Picking a crystal by elastic constant C13 among crystals of space group P4/mmm

The goal is to find, among 12 crystals of space group P4/mmm, a crystal whose elastic constant C13 is 80 GPa to within 4 GPa. The elastic constant C13 was computed with PBE in VASP 6.6.1, candidate by candidate.

Here is the volume per atom for each candidate, taken from earlier calculations:

| candidate | volume per atom (Å³) |
|---|---|
| TiNbAl5Co | 15.22 |
| Sc2PBr3 | 25.68 |
| AlGeAsSe | 20.35 |
| GaAs | 20.30 |
| Mg2CdPI2Cl | 27.00 |
| SnPb3Te4 | 34.83 |
| HfVN2 | 10.54 |
| SrHf2SnO6 | 14.16 |
| FePd | 13.83 |
| NaLaZr2O6 | 14.15 |
| AgHgO | 18.84 |
| SrLi4S2Br2 | 23.89 |

What helps here is that, in earlier results for crystals of space group P4/mmm, a larger volume per atom has mostly come with a lower elastic constant C13. So the volume per atom can guide which one to check.

GaAs comes first, at 31 GPa. Too low means going to a smaller volume per atom. For HfVN2 (volume per atom 10.54 Å³) the result is 84 GPa. This one meets the target of 80 GPa, so the search ends here after two runs.